# The minimum direct gap of crystals that contain sulfur: looking for a match

Here we ask which of 11 crystals that contain sulfur comes within 0.05 eV of a minimum direct gap of 2.36 eV. Calculations with PBE in GPAW 26.7.0 are run for one candidate after another. The crystal structures had been relaxed beforehand with r2SCAN.

We already know the mean atomic mass of all candidates, as the following table shows.

| candidate | mean atomic mass (u) |
|---|---|
| Zn3HgS4 (P3m1) | 65.6 |
| Pb2TeS (Pmm2) | 143.5 |
| Mg3HgS4 (P3m1) | 50.2 |
| Ca2SO (P4/mmm) | 32.1 |
| Mg3CdTe2S2 (Cmm2) | 63.1 |
| Zn2SeS (Cm) | 60.4 |
| Zn6SeS5 (P3m1) | 52.6 |
| PbS (rock salt) | 119.6 |
| Zn3CdTe2S2 (Cmm2) | 78.5 |
| Zn2CdHgS4 (Cm) | 71.5 |
| CdHgS2 (Pca2_1) | 94.3 |

Earlier results show that, for crystals that contain sulfur, the minimum direct gap is mostly smaller where the mean atomic mass is higher. This is the rule we use to pick candidates.

The search opens with Pb2TeS, whose calculated minimum direct gap is 0.54 eV.

Too low. The next candidate should have a lower mean atomic mass, so we pick Zn6SeS5, with 52.6 u, and get 1.66 eV.

That is too low, so next we take a crystal with a lower mean atomic mass: Ca2SO, whose mean atomic mass is 32.1 u. It gives 2.33 eV.

With that, this crystal meets the target of 2.36 eV, and no further candidates need checking.